Which shear strain between [010] and [100] gives Mn2AlCu (Pmmm) a mean nearest-neighbour distance of 2.5490 Å, within 0.0008 Å? To find out, we ran PBEsol calculations in Quantum ESPRESSO at several settings. We were able to run the calculations at 0, +0.75, +1.5 and +2.25 %, and at no other settings.

A first calculation at 0 % gives a value of 2.5648 Å. The starting setting was at one end of the range, and the value it produced is too high. This leaves only settings on one side to try. We therefore continue with +0.75 %, which yields 2.5613 Å. The direction was right and the step too short. A run further on, at +1.5 %, gives 2.5560 Å. From a straight line through the latest two values, the target falls at roughly +2.49 %. Running the nearest setting, +2.25 %, gives 2.5491 Å. Since this matches the target of 2.5490 Å within the tolerance, no further runs are needed.

All runs discussed so far are summarized in the following table, listed in the sequence in which they were carried out.

| strain (%) | mean nearest-neighbour distance (Å) |
|---|---|
| 0 | 2.5648 |
| 0.75 | 2.5613 |
| 1.5 | 2.5560 |
| 2.25 | 2.5491 |